For Si3Pb3N8 (C2), the share of Pb replaced by Hf is sought at which a band gap of 0.891 eV is obtained, with a tolerance of 0.300 eV. All runs were carried out with PBE in CP2K. The crystal structures were relaxed beforehand with PBEsol. Runs are possible at 0, 33.3, 66.7 and 100 % only, and no other settings were considered.

The first calculation, at 66.7 %, gives 1.570 eV.

This value is too high. Since a single run does not show in which direction the setting must be changed, a second calculation is performed at 33.3 %, which gives 0.238 eV.

The search was ended without a match. Although 0.891 eV lies between the results of 33.3 % and 66.7 %, adjacent in the set of available settings, both deviate by more than the tolerance. The nearest value, 0.238 eV, was obtained with 33.3 %, and interpolation places the target at about 50 %.